We want to know at which pressure the density of Hf3TiO8 (P2/m) comes to 8.42 g/cm³, allowing a deviation of 0.01 g/cm³. Calculations with PET-MAD-S 1.6 in UPET give the answer. The runs can only be made at the following settings: 0, 1.5, 3 and 6 GPa.

As a starting point, we take 0 GPa. The result is 8.21 g/cm³. To correct a value that is too low, we use the fact that pressure raises the density. This leads to 1.5 GPa, and the run gives 8.26 g/cm³.

A linear estimate from the last two runs puts the target near 6.3 GPa. The nearest setting we can use is 6 GPa. It gives 8.42 g/cm³. With this result close enough to 8.42 g/cm³, the search ends after three runs.

For reference, the following table collects every run from this section in the order they were made.

```json
[
  {"pressure (GPa)": 0, "density (g/cm³)": 8.21},
  {"pressure (GPa)": 1.5, "density (g/cm³)": 8.26},
  {"pressure (GPa)": 6, "density (g/cm³)": 8.42}
]
```